**Finding the thickness of a film with (11-20) faces that gives Al2O3 (R3m) the wanted ionisation energy**

At which thickness of a film with (11-20) faces does the ionisation energy of Al2O3 (R3m) reach 6.733 eV, within 0.003 eV? I answer this question with PBEsol calculations in Quantum ESPRESSO 7.5. The settings at which I am able to carry out runs are 4.5, 6, 7.5 and 9 Å.

I start with a run at 4.5 Å and obtain 6.435 eV. At the extreme setting I started from, the result was too low. With just one direction left open, 7.5 Å is next, and it gives 6.733 eV. This result lies within the tolerance of the target value, so no further run is needed.